The task is to find the biaxial strain in the (0001) plane that puts the elastic constant C11 of GaN (wurtzite) at 382.72 GPa, with a tolerance of 2.00 GPa. We calculate with PBEsol, using Quantum ESPRESSO 7.5. The available settings are -2.25, -1.5, -0.75 and 0 %. There are no runs at any other setting.

The first calculation, at 0 %, yields 345.23 GPa. We started at one end of the settings and landed too low. So the search continues on the only side left, with −0.75 %, giving 358.05 GPa.

A straight line through the last two runs reaches the target at about −2.19 %. The nearest available setting is −2.25 %, which gives 381.68 GPa. That is close enough to 382.72 GPa, within the tolerance, so the search ends after three runs.